A volume per atom of 12.3 Å³, to within 0.6 Å³, is wanted from among 11 crystals of space group Cm. The volume per atom is worked out in GPAW 26.7.0 with PBE, one crystal at a time.

The table lists the mean atomic mass of each candidate, which is already known.

```
candidate   mean atomic mass (u)
AlIn4BiP4                     82
Si6GeC5                       25
Bi3P                         164
HfSiN2O                       50
TiNb5C5                       52
Be2TeSe                       56
Ga2BSbAs2                     70
TaNb3As6P2                    81
Li2TiCu2S4                    35
Hf2Pt2SeS7                    88
Na2Sb2TeS3                    64
```

Among crystals of space group Cm, a higher mean atomic mass has mostly gone with a larger volume per atom in earlier results. The search uses this as a guide, within crystals of space group Cm.

For Bi3P, the first candidate, the volume per atom is 31.6 Å³. Too high. The next candidate should have a lower mean atomic mass, so HfSiN2O (50 u) is tried. It gives 14.5 Å³. On a linear estimate the target needs a mean atomic mass of about 35 u. Among the remaining candidates, Li2TiCu2S4 is closest at 35 u. Its result is 19.0 Å³. For Li2TiCu2S4, the result moved away from the target rather than towards it. Mean atomic mass is therefore not the whole story. The search continues. Since the value is too high, Si6GeC5 is chosen for its lower mean atomic mass of 25 u. Its result is 12.0 Å³. That settles it: Si6GeC5, with 12.0 Å³, meets the target.